Finding the uniaxial strain along x that gives TiAl (P4/mmm) a wanted volume per atom

Using r2SCAN in the unnamed plane-wave code, the volume per atom of TiAl (P4/mmm) is calculated at several values of the uniaxial strain along x until it comes to 15.96 Å³, within 0.02 Å³. The available settings are -3, -2.5, -2, -1.5, -1, -0.5 and 0 %. Runs at other values are not possible.

The first run, at 0 %, gives 16.07 Å³. So far the result is too high. From physics we know that stretching a crystal usually gives it more volume. Following that, the next run is at -1.5 %, which gives 15.83 Å³. Drawing a straight line through the last two points puts the target near -0.69 %. We run at -0.5 %, the closest setting, and get 15.99 Å³. The target lies between the results at -1.5 % and -0.5 %, so the next run is at -1 %, between them. It gives 15.91 Å³. Since -1 % and -0.5 % are adjacent settings and the target 15.96 Å³ lies between their results, the search cannot go further. Neither result is within the tolerance. The closer is -0.5 %, giving 15.99 Å³. A linear estimate between the two places the target at roughly -0.69 %.